Using UPET and PET-MAD-S 1.6, the density of 12 crystals that contain zinc is calculated one candidate at a time until a value of 6.303 g/cm³ within 0.100 g/cm³ is found. The table below lists the known mean atomic mass of each candidate.

| candidate | mean atomic mass (u) |
|---|---|
| Zn6TeSe3S2 (P3m1) | 68.4 |
| Zn3Hg2Te4Se (Imm2) | 118.7 |
| Zn6AlBi (R-3m) | 78.5 |
| Zn3HgTe4 (Cm) | 113.4 |
| ZnBe3Hg2Te6 (P3m1) | 104.9 |
| MgZn2O3 (Cmc2_1) | 33.8 |
| MgZn2SeS2 (P3m1) | 49.7 |
| Li4Zn4Sb3P (P-43m) | 57.1 |
| Zn5CdTe3Se3 (P31m) | 88.3 |
| K2ZnSiSe4 (I-4) | 60.9 |
| ZnS (P6_3mc) | 48.7 |
| Zn3Bi2S2Cl8 (C2/m) | 64.1 |

Earlier results for crystals that contain zinc show that those with a higher mean atomic mass mostly have a higher density. For crystals that contain zinc, this is used to guide the choice. The search starts with Zn3Bi2S2Cl8, which gives 4.395 g/cm³. With the result too low, ZnBe3Hg2Te6 is calculated next, as its mean atomic mass of 104.9 u is higher. The value obtained is 6.285 g/cm³. This crystal is therefore the one sought, and the search ends after two runs.